Candidates from a set of 13 carbon-doped crystals that contain boron are calculated in turn, with PET-OMAD-S in UPET 0.3.1, until one has a change in volume per atom within 0.04 % of −0.72 %. The distance to the site's neighbours of each candidate is known from earlier calculations and is listed below.

| candidate | crystal structure | defect | mean distance to neighbours (Å) |
|---|---|---|---|
| WB2 | P6_3/mmc | C-doped, cell of 24 atoms | 1.7461 |
| HfB2 | P6/mmm | C-doped, cell of 24 atoms | 1.7654 |
| InB2As2P | P3m1 | C-doped, cell of 24 atoms | 2.1285 |
| RuB2 | Pmmn | C-doped, cell of 24 atoms | 1.7615 |
| CrB | Cmcm | C-doped, cell of 24 atoms | 1.7289 |
| Ni2B | I4/mcm | C-doped, cell of 24 atoms | 2.1092 |
| ReB2 | P6_3/mmc | C-doped, cell of 24 atoms | 1.7769 |
| V5SiB2 | I4/mcm | C-doped, cell of 32 atoms | 1.8903 |
| LaRu3B2 | P6/mmm | C-doped, cell of 36 atoms | 2.1461 |
| B6As | R-3m | C-doped, cell of 28 atoms | 1.7684 |
| ScRh3B | Pm-3m | C-doped, cell of 35 atoms | 2.0050 |
| MoB2 | R-3m | C-doped, cell of 24 atoms | 1.7705 |
| B4PN3 | Pmm2 | C-doped, cell of 32 atoms | 1.6276 |

Among carbon-doped crystals that contain boron, a larger distance to the site's neighbours has mostly gone with a larger change in volume per atom in earlier results. The choice of candidates follows this. The first candidate is C-doped ScRh3B. Its change in volume per atom comes out as −0.26 %. A value above the target calls for a smaller distance to the site's neighbours. The choice is C-doped V5SiB2, whose distance to the site's neighbours is 1.8903 Å, and its result is −0.71 %. This crystal fulfils the condition. The search ends after two runs.